I want the biaxial strain in the (001) plane at which Cs2TeCl6 (Fm-3m) has a volume per atom of 32.510 Å³, to within 0.070 Å³. The runs are r2SCAN calculations in the unnamed code. My calculations are restricted to -2, -1, 0, +1 and +2 %, so the answer has to come from those runs.

At +2 % the first run gives 33.546 Å³. The last result is too high, and stretching a crystal usually gives it more volume. I therefore chose +1 % as the next setting. Result: 33.198 Å³. Drawing a straight line through the last two results, I expect the target near -1.0 %. I run the closest setting, -1 %, and get 32.467 Å³. That is within the tolerance, so I stop here after three runs.